# Mean nearest-neighbour distance of WTeSe (single layer) versus biaxial strain in its plane: search for a target value

Runs with PBEsol in ABINIT determine at which biaxial strain in its plane the mean nearest-neighbour distance of WTeSe (single layer) comes to 2.593 Å, within 0.001 Å. Only the settings -2.4, -1.2, 0, +1.2 and +2.4 % are accessible to the calculations.

The first run, at 0 %, gives 2.587 Å. The current value is too low, and stretching a crystal usually moves its atoms apart. The search therefore moves to +1.2 %, which yields 2.593 Å. This is within tolerance of the target, 2.593 Å, and the search ends after two runs.